Search for a specified maximum zone-centre phonon frequency without LO shift among crystals of four elements

Which of 11 crystals of four elements has a maximum zone-centre phonon frequency without LO shift of 701 cm⁻¹, to within 20 cm⁻¹? To answer this, the maximum zone-centre phonon frequency without LO shift is calculated for individual candidates in turn, using PET-OMat-S in UPET. For each candidate, the volume per atom is already known from previous calculations and is listed below.

| candidate | volume per atom (Å³) |
|---|---|
| Ti3Ga2Pt3B (Amm2) | 14.67 |
| TaNbV2N4 (Pmm2) | 9.89 |
| V3Ga2Ni3N2 (P-4m2) | 11.54 |
| YGaInN3 (Imm2) | 12.64 |
| LiLaGeP2 (Pmmm) | 19.43 |
| Zn3Pb5SeS7 (P3m1) | 29.19 |
| RbYCr2O6 (P4/mmm) | 11.57 |
| Zn3Ni3AuPt (P-4m2) | 13.35 |
| Ca2Hg2TeC (P-6) | 24.47 |
| ZnPb2Te2Se (I4mm) | 30.07 |
| MgNiPd2O4 (C2/m) | 11.55 |

Previous results for crystals of four elements suggest that a larger volume per atom is mostly accompanied by a lower maximum zone-centre phonon frequency without LO shift. The next candidate is chosen on this basis.

The initial candidate is Ca2Hg2TeC, which gives 273 cm⁻¹. The result lies below the target, so TaNbV2N4 is taken next because of its smaller volume per atom of 9.89 Å³. It gives 707 cm⁻¹. This crystal meets the target of 701 cm⁻¹ within the tolerance and is the one sought.